Tuning the minimum direct gap of CsRbPb2I6 (P4/mmm) through the pressure

To find out at which pressure the minimum direct gap of CsRbPb2I6 (P4/mmm) equals 1.10 eV to within 0.04 eV, a series of LAK calculations was run in VASP 6.6.1. The geometries were not relaxed as part of these calculations, but had been relaxed beforehand with PBEsol. Only the settings 0, 1.5, 3, 4.5 and 6 GPa were available for the runs.

The first run, at 0 GPa, gives 1.79 eV.

Run one used an end setting and came out too high. That leaves settings on one side only. Next is 3 GPa, which gives 1.28 eV.

The last two runs give a straight line that meets the target at roughly 4.1 GPa, and the run at the closest available setting, 4.5 GPa, gives 1.10 eV.

This is close enough to the target of 1.10 eV, so the search ended after three runs.